### Setting the biaxial strain in the (110) plane so that BeTe (zinc blende) has the required volume per atom

Problem: at which biaxial strain in the (110) plane does the volume per atom of BeTe (zinc blende) reach 22.3 Å³, to within 0.1 Å³? This is answered by calculations with GFN1-xTB in tblite. Restrict the search to 0, +1.2, +2.4 and +3.6 %, since these are the only settings at which runs can be carried out.

At 0 % the result is 21.4 Å³.

At present the value is too low. It is known that stretching a crystal usually gives it more volume, so the search moves to +1.2 %. This gives 21.8 Å³.

A linear estimate from the last two runs puts the target near +2.7 %. We take the closest setting, +2.4 %, and obtain 22.2 Å³.

This is within the tolerance of the target, so the search ends here.